Which of the crystals of space group C2/m has the wanted Fermi velocity

Goal: among 12 crystals of space group C2/m, find one whose Fermi velocity is 3.966 ×10⁵ m/s within 0.300 ×10⁵ m/s. Calculations use PBE in VASP, one crystal at a time. Earlier calculations provide the following values of volume per atom for the candidates.

| candidate | volume per atom (Å³) |
|---|---|
| CoIr2Ru | 13.5 |
| GaAuS2 | 18.4 |
| FeAu3 | 16.7 |
| Mg2PdPt | 16.6 |
| CoNi2Pt | 12.3 |
| Hg2PdPt | 18.7 |
| Al3Ag | 16.9 |
| CoIr | 12.8 |
| CoNi2Ru | 11.7 |
| CoRh | 12.7 |
| InCuTe2 | 25.4 |
| Ga2InAg | 20.6 |

In crystals of space group C2/m, a higher Fermi velocity mostly goes with a larger volume per atom, according to earlier results. This guides the search.

1. For GaAuS2, the first candidate, the Fermi velocity is 5.503 ×10⁵ m/s.
2. This is too high, so we pick a crystal with a smaller volume per atom: Mg2PdPt, at 16.6 Å³. It gives 7.249 ×10⁵ m/s.
3. This breaks the rule of thumb: Mg2PdPt lands further from the target. The volume per atom is only a rough guide. The search goes on. Since the result is too high, the next candidate has a smaller volume per atom: CoNi2Pt, at 12.3 Å³, giving 2.522 ×10⁵ m/s.
4. Fitting a straight line to the last two results points to about 13.6 Å³ in volume per atom. Among those left, CoIr2Ru is nearest with 13.5 Å³. Its result is 4.153 ×10⁵ m/s.

This crystal is the one we were looking for.